## Crystals of space group Cm that contain phosphorus screened for a target volume per atom

Which of 13 crystals of space group Cm that contain phosphorus has a volume per atom of 25.0 Å³, within 0.6 Å³? The volume per atom is calculated for one candidate at a time, with PET-MAD-S 1.6 in UPET 0.3.1.

Each candidate's mean atomic mass is available beforehand and is shown in the table.

```
candidate     mean atomic mass (u)
Ga6Sb4AsP                       84
Al2Ga4AsP5                      47
Al5Sb2As2P                      56
Al12Sb3As8P                     55
Al6AsP5                         33
GaIn4Sb3P2                      96
Au4Pb2SbAsP2                   146
In6AsP5                         77
Al3Ga3P2N4                      34
Al3Ga2InPN5                     36
Ge2SnPbAs2P2                    85
Al4SbAsP2                       46
In6Bi2Sb3P                     125
```

Earlier results for crystals of space group Cm that contain phosphorus show that those with a higher mean atomic mass mostly have a larger volume per atom. This guides the choice of the next candidate. The search opens with In6Bi2Sb3P. Its volume per atom is 34.3 Å³. The result exceeds the target. The next candidate therefore has a lower mean atomic mass: In6AsP5 (77 u), which gives 26.2 Å³. Since the value lies above the target, Al5Sb2As2P follows, with its lower mean atomic mass of 56 u. It yields 24.9 Å³. With this value the target of 25.0 Å³ is met within the tolerance, and this crystal is taken as the one sought.